**Biaxial strain in the (001) plane required for a target mean nearest-neighbour distance in Zr2ZnAl2Ni (C2/m)**

The question here is at which biaxial strain in the (001) plane the mean nearest-neighbour distance of Zr2ZnAl2Ni (C2/m) reaches 2.5440 Å, within 0.0020 Å. Calculations with PBEsol in GPAW are used to answer it. Only the settings -3, -2, -1 and 0 % can be used for the calculations.

We start at 0 %, which gives 2.5556 Å.

With the result too high, the choice of the next setting follows from the fact that stretching a crystal usually moves its atoms apart. Running −2 % gives 2.5307 Å.

The straight line through the last two points crosses the target at about −0.9 %. Running at −1 %, the closest available setting, gives 2.5436 Å.

That is within the accepted range of the target, so the search finishes here.